What pressure puts the c-axis Drude plasma energy of Ba2N (R-3m) at 0.67 eV? Within 0.02 eV is good enough. We try settings one by one with r2SCAN in the unnamed plane-wave code. The choices are 0, 0.5, 1 and 2 GPa. Those are the only settings we can run.

We start at 0 GPa. That gives 0.56 eV. The first run used the extreme setting. Its value came out too low. That leaves one direction. We try 1 GPa and get 0.78 eV.

The straight line through the last two results reaches the target near 0.50 GPa. So next is 0.5 GPa, the closest we have. That gives 0.67 eV. This one is within the tolerance. So we are finished. It took three runs.